I am searching for the pressure that brings the lattice parameter a of SiC (zinc blende) to 4.3565 Å, within 0.0030 Å. Each run is a rev-vdW-DF2 calculation in CP2K 2026.2. For this, I am restricted to runs at 0, 2, 4 and 8 GPa.

Starting at 0 GPa, I get 4.3747 Å. Result is too high. From physics, pressure usually shortens the lattice parameters. Next I ran 2 GPa, and it gave 4.3612 Å. Still short of the target after a step the right way. I tried 8 GPa, further on: 4.3235 Å. I picked 4 GPa, between 2 GPa and 8 GPa, because the target lies between their results. It gives 4.3482 Å. No setting hits the target. 2 GPa and 4 GPa are neighbours, and 4.3565 Å lies between their results, but neither is within tolerance. The closest is 2 GPa with 4.3612 Å. A straight line between the two reaches 4.3565 Å at about 2.7 GPa.